**Screening crystals of four elements for a specified effective hole mass**

To find a crystal with an effective hole mass of 1.84 mₑ, within 0.06 mₑ, among 10 crystals of four elements, the candidates are calculated successively with SCAN in GPAW. The structures used here are those obtained from a previous relaxation with PBEsol. The candidates, together with their band gaps from earlier calculations, are listed below.

| candidate | structure | band gap (eV) |
|---|---|---|
| ZrTiGe2O6 | P4mm | 1.83 |
| Al2InAs2P | P3m1 | 1.21 |
| Al4Ga2As5P | P3m1 | 1.39 |
| BeCdSeS | P3m1 | 1.50 |
| ScAl3Ga4P8 | Fmm2 | 1.89 |
| Al2BAs2P | P3m1 | 0.90 |
| Al2GaBN4 | P3m1 | 3.99 |
| Zn4TeSeS2 | P3m1 | 0.69 |
| NaLiTa2O6 | R3 | 3.79 |
| Ti2GeSnO8 | P-1 | 2.07 |

Among crystals of four elements, a larger band gap has in earlier results mostly gone together with a larger effective hole mass. The search draws on this tendency. The first calculation, for Al4Ga2As5P, gives an effective hole mass of 0.24 mₑ. Since the value falls short of the target, the next candidate should have a larger band gap. The choice falls on NaLiTa2O6 (3.79 eV), which gives 2.35 mₑ. To lower the result, the search moves to a smaller band gap, selecting Ti2GeSnO8 (2.07 eV). The value obtained is 1.84 mₑ. With this value, the crystal meets the target of 1.84 mₑ and the search is complete after three runs.